Here, 9 crystals of space group I-4 are candidates for a volume per atom of 10.0 Å³, with a tolerance of 0.6 Å³. Their volumes per atom are calculated singly with r2SCAN+rVV10, run in the unnamed plane-wave code, until one fits. The table below gives the known mean atomic mass of every candidate.

| candidate | mean atomic mass (u) |
|---|---|
| Mg2SiGeAs4 | 56 |
| Zr2SiGeO8 | 34 |
| Sc2TaNbO8 | 41 |
| ZrHfSiGeO8 | 42 |
| Zn2SiSnP4 | 50 |
| BaCaWPbO6 | 66 |
| Cu2ZnSnSe4 | 78 |
| ZnSiPbSe4 | 88 |
| SiSnPb2P4 | 86 |

Previous results for crystals of space group I-4 reveal that the mean atomic mass and the volume per atom tend to rise together, those with a higher mean atomic mass mostly having a larger volume per atom. This helps to narrow the search. Calculated first, Sc2TaNbO8 has a volume per atom of 10.8 Å³. The result exceeds the target, and the search turns to a lower mean atomic mass. The choice is Zr2SiGeO8, at 34 u, which yields 10.1 Å³. With this value close to 10.0 Å³, the search has found its crystal after two runs.